Screening crystals of space group R-3m for a set transverse speed of sound

Among 10 crystals of space group R-3m, we search for one with a transverse speed of sound of 2.152 km/s, within 0.100 km/s, calculating each candidate in turn with PBE in VASP. We already know the mean atomic mass for all candidates. Here are the values.

| candidate | mean atomic mass (u) |
|---|---|
| CdPbTe2 | 143.7 |
| Sn2TeSe | 111.0 |
| LiYS2 | 40.0 |
| SiSn | 73.4 |
| RbKH2 | 31.6 |
| ZrMoSi2 | 60.8 |
| CaGe2 | 61.8 |
| MgGeN2 | 31.2 |
| Hg2TeS | 140.2 |
| Sc3InN4 | 38.2 |

Among crystals of space group R-3m, a higher mean atomic mass mostly goes with a lower transverse speed of sound, according to earlier results. The search uses this to pick its next candidate. We begin with Hg2TeS, which gives 1.194 km/s. The result falls short. The next candidate, Sn2TeSe, has a lower mean atomic mass of 111.0 u and yields 2.147 km/s. Sn2TeSe gives 2.147 km/s, close enough to 2.152 km/s, so we stop here.